We look for the biaxial strain in the (0001) plane that brings the mean nearest-neighbour distance of ScAlN2 (P-3m1) to 2.1354 Å, to within 0.0010 Å, calculating with PBEsol in VASP 6.6.1. Only the settings -0.75, 0, +0.75 and +1.5 % were available for the calculations.

Our first run is at 0 %, and it comes out at 2.1260 Å.

The value so far is too low. Since stretching a crystal usually moves its atoms apart, the next setting should lie on the side that corrects this, so we try +1.5 %, which gives 2.1444 Å.

A linear estimate from the last two runs puts the target near +0.77 %, so we run at +0.75 %, the closest setting available, and get 2.1352 Å.

The result is within the tolerance, so the search is complete after three runs in total.